The task is to find the biaxial strain in the (001) plane at which the density of GaInSb2 (P-4m2) reaches 5.58 g/cm³, within 0.01 g/cm³. This is determined by calculations with PBEsol in VASP 6.6.1. Only the settings -2, -1, 0, +1 and +2 % can be run.

The first run, at +2 %, gives 5.53 g/cm³.

The last value is too low. Because stretching a crystal usually lowers its density, the search moves to 0 %. The result there is 5.63 g/cm³.

A straight line through the last two runs reaches the target at about +1.0 %. The nearest available setting is +1 %, which gives 5.58 g/cm³.

The result is within the tolerance, so no further runs are needed. Total: three runs.